Suppose a density of 7.498 g/cm³ is required, within 0.090 g/cm³. Which of 8 crystals that contain antimony provides it? We calculate candidates one at a time, using Quantum ESPRESSO with PBE+D3(BJ). For every candidate, the mean atomic mass is known in advance:

```
candidate          mean atomic mass (u)
BiSb3Br4O4 (I4mm)                  79.8
GaSbTeSe2 (R3m)                    95.4
BiSbTe3 (Cm)                      142.7
Al2B2SbN3 (P3m1)                   29.9
InBSbP (R3m)                       69.6
Al2SbAs (R3m)                      62.7
BiSb3Te2Se4 (Pm)                  114.5
SbSBr (Pnma)                       77.9
```

Since earlier results for crystals that contain antimony show that a higher mean atomic mass mostly comes with a higher density, the mean atomic mass serves as a guide.

Starting with SbSBr, the calculation gives a density of 4.952 g/cm³. To bring the value up, the next candidate has a higher mean atomic mass: BiSbTe3 (142.7 u). It returns 7.495 g/cm³. Here we have found the crystal in question, and no further run is needed.